Problem: find the share of Mg replaced by Zn for which the calculated bulk modulus of MgO (rock salt) lies within 0.90 GPa of 155.16 GPa. Method: PBE, in GPAW 26.7.0. Only the following settings are available for runs: 0, 25, 50, 75 and 100 %.

At 75 %, the starting point, the result is 164.39 GPa. This is too high, and one run cannot tell us which way to go. A second run at 100 % gives 168.76 GPa. A straight line through the last two runs reaches the target at about 22 %. The nearest available setting is 25 %, which gives 155.78 GPa. We can stop here: at 25 % the value is 155.78 GPa, close enough to the target of 155.16 GPa.